Calculations with optB88-vdW in CP2K 2026.2, done for one candidate at a time, are used to find which of 9 crystals that contain potassium has a band gap of 0.7 eV, within 0.1 eV.

Earlier calculations give the following values of volume per atom for the candidates.

```
candidate          volume per atom (Å³)
KSe (P-62m)                      34.449
K3NaTe2O8 (P-3m1)                17.660
K2PdS2 (Immm)                    24.107
KLaTi2O6 (Fm-3m)                 12.049
K2PdO2 (Immm)                    16.332
KYI2F2 (R3m)                     27.702
K2PdSe2 (Immm)                   27.144
K2PtH4 (I4/mmm)                  17.858
K2TeBrF6 (Fm-3m)                 23.404
```

Among crystals that contain potassium, a larger volume per atom has mostly gone with a smaller band gap in earlier results, and the search uses this as a guide.

1. A first calculation, for K3NaTe2O8, yields a band gap of 2.3 eV.
2. With the value above the target, KYI2F2 is tried next for its larger volume per atom of 27.702 Å³. The result is 0.0 eV.
3. The last two results, joined by a straight line, point to a volume per atom of about 24.646 Å³. Taking K2PdS2 (24.107 Å³), the closest remaining, gives 1.0 eV.
4. This is too high, so a crystal with a larger volume per atom comes next: K2PdSe2, whose volume per atom is 27.144 Å³. It gives 0.7 eV.

This is the crystal that was looked for, and the search ends here.